The task is to find the pressure at which W2Mo3 (R-3m) has a density of 13.944 g/cm³. A deviation of 0.020 g/cm³ is allowed. Each run is a calculation with PBEsol, done in VASP 6.6.1. Calculations are available only at 0, 2.5, 5 and 10 GPa.

At 10 GPa, the first calculation gives 14.173 g/cm³.

The value so far is too high. We know that pressure raises the density. So the next setting is 2.5 GPa, on the side this points to. It gives 13.820 g/cm³.

By a linear estimate, the target is reached at about 5.1 GPa. We take 5 GPa, the nearest setting. The run gives 13.941 g/cm³.

That is within the tolerance, and no further run is needed.

The next table sums up every run described above. The order is the order of the runs.

```
pressure (GPa)	density (g/cm³)
10	14.173
2.5	13.820
5	13.941
```